## Setting the volume per atom of Nb3MoSeS7 (P3m1) through the biaxial strain in the (0001) plane

You want to know what biaxial strain in the (0001) plane brings the volume per atom of Nb3MoSeS7 (P3m1) to 18.770 Å³, give or take 0.020 Å³. I find out with LDA in SIESTA. Keep in mind that the setup allows 0, +0.5, +1 and +1.5 % and nothing else.

Starting at 0 %, I get a value of 18.357 Å³. The value so far is too low. Since stretching a crystal usually gives it more volume, I move to +0.5 %, which gives 18.500 Å³. A straight line through the last two results points to about +1.44 %. I run +1.5 %, the closest setting available, and it gives 18.779 Å³. This meets the target 18.770 Å³ within the tolerance, so no further runs are needed.

For reference, this table collects every run from the text above, in the order in which I ran them.

| strain (%) | volume per atom (Å³) |
|---|---|
| 0 | 18.357 |
| 0.5 | 18.500 |
| 1.5 | 18.779 |